The aim is to find, among 11 crystals of space group I-4, one with a band gap on the k-point mesh of 2.1 eV, within a tolerance of 0.2 eV. The calculations use PBE+U in VASP 6.6.1 and are done one candidate at a time. A gap below 0.1 eV counts as zero. Earlier calculations provide the volume per atom for all candidates. They are collected here.

| candidate | volume per atom (Å³) |
|---|---|
| Gd8BiSb5 | 29.5 |
| RbCr4F13 | 14.6 |
| Li2ZrMnF8 | 11.3 |
| Li2HfFeF8 | 11.0 |
| KFe4F13 | 12.0 |
| Li2TiMnF8 | 10.8 |
| RbMn4F13 | 15.8 |
| Li2ZrFeF8 | 11.1 |
| HfMnCu2F8 | 12.5 |
| CaVCu2F8 | 12.3 |
| Cr2AgReO8 | 12.5 |

Earlier results for crystals of space group I-4 show that those with a larger volume per atom mostly have a smaller band gap on the k-point mesh. This guides the choice of the next candidate. Starting with KFe4F13, we obtain 3.3 eV. Since the result exceeds the target, the next choice is RbMn4F13, whose volume per atom of 15.8 Å³ is larger. It yields 2.0 eV. So this is the crystal that was looked for, and no further candidates need to be checked.